### Exercise: screening crystals of three elements for a chosen mean nearest-neighbour distance

I look among 11 crystals of three elements for one with a mean nearest-neighbour distance of 2.208 Å, within 0.030 Å. Each candidate is calculated separately with PET-OMAD-S in UPET 0.3.1. The mean atomic mass of each candidate is already known and listed below.

```
candidate  structure  mean atomic mass (u)
SnSiO4            Pc                 35.13
Cd2PdPt         C2/m                131.58
Sc3Al2N5        C2/m                 25.89
Ti5Nb2N7        C2/m                 37.37
ZrGeO4         I-4m2                 37.98
Si8Sn3C           Cm                 49.40
MgHg2O3         P3m1                 78.91
AuPdSn        I4/mmm                140.70
HfWO4            P-1                 71.05
Si5Ge6Sn          C2                 57.91
La3SiI5          P-1                119.92
```

Among crystals of three elements, earlier results show that a higher mean atomic mass mostly comes with a larger mean nearest-neighbour distance. So I use the mean atomic mass to decide which candidate to try. The first candidate is Si5Ge6Sn, and its mean nearest-neighbour distance comes out as 2.413 Å. I need a lower value, so I go to a crystal with a lower mean atomic mass. For Ti5Nb2N7, with 37.37 u, I get 2.102 Å. The last two results, joined by a straight line, point to a mean atomic mass of about 44.37 u. I pick Si8Sn3C, the nearest remaining candidate with 49.40 u, which gives 2.225 Å. So this crystal is the one I wanted, and I stop here.